Among crystals that contain selenium, a crystal with the wanted effective electron mass

Which of these 10 crystals that contain selenium has an effective electron mass of 0.7 mₑ, to within 0.1 mₑ? We work through them one at a time with r2SCAN in the unnamed plane-wave code. The crystal structures were relaxed beforehand with PBE, not with the method used for these values. The table below lists the minimum direct gap of each candidate, taken from earlier calculations.

```json
[
  {"candidate": "HfSeO5", "structure": "Pnma", "minimum direct gap (eV)": 3.334},
  {"candidate": "Sc2Ge3Te3Se3", "structure": "C2/m", "minimum direct gap (eV)": 0.661},
  {"candidate": "Bi2Sb2Te5Se", "structure": "Cm", "minimum direct gap (eV)": 0.637},
  {"candidate": "SnPb6Se7", "structure": "I4/mmm", "minimum direct gap (eV)": 0.391},
  {"candidate": "GeSn2Te2Se", "structure": "P3m1", "minimum direct gap (eV)": 0.503},
  {"candidate": "Ga2CdSe4", "structure": "I-4", "minimum direct gap (eV)": 1.803},
  {"candidate": "GeSnTeSe", "structure": "R3m", "minimum direct gap (eV)": 0.534},
  {"candidate": "Cd3Hg2SeS4", "structure": "R3m", "minimum direct gap (eV)": 0.383},
  {"candidate": "KSbSe2", "structure": "P2/c", "minimum direct gap (eV)": 1.510},
  {"candidate": "Li2ZnSeO", "structure": "P4/mmm", "minimum direct gap (eV)": 0.899}
]
```

To pick candidates we lean on earlier results for crystals that contain selenium: those with a larger minimum direct gap mostly have a larger effective electron mass.

Our first calculation is for Bi2Sb2Te5Se: 0.1 mₑ. Since we fell short, we look for a larger minimum direct gap. HfSeO5, at 3.334 eV, gives 0.7 mₑ. That is close enough to 0.7 mₑ, and this crystal is the one we were after.